The lattice parameter b of Zn2CdHgSe4 (Pmm2) depends on the share of Zn replaced by Mg, and the task is to find the setting at which it equals 8.30 Å within 0.01 Å. All calculations use PET-MAD-S 1.6 in UPET 0.3.1. The calculations are possible at the settings 0, 25, 50, 75 and 100 % and at no others.

As a starting point, a run at 50 % yields 8.46 Å. Because the result is too high and a single run cannot reveal the direction to take, a further calculation follows at 0 %. It gives 8.30 Å. This is close enough to the target to end the search, which took two runs in total.